### In4SbP3 (P-43m): finding the share of In replaced by Ga that gives a target Young's modulus

The aim is to find the share of In replaced by Ga at which the Young's modulus of In4SbP3 (P-43m) reaches 74.9 GPa, within 1.0 GPa. Calculations with MACE-MPA-0 in MACE 0.3.16 are used to answer this. Only the settings 0, 25, 50 and 75 % were available for the runs.

The first run, at 0 %, gives 61.6 GPa.

The opening run sat at one end of the available settings, and the value it produced was too low. The remaining candidates all lie on one side, so 25 % comes next. Its result is 68.1 GPa.

From the last two runs, a linear estimate puts the target at about 51 %. The closest setting available is 50 %, and there the result is 74.7 GPa.

Since this falls within the tolerance, the search is finished.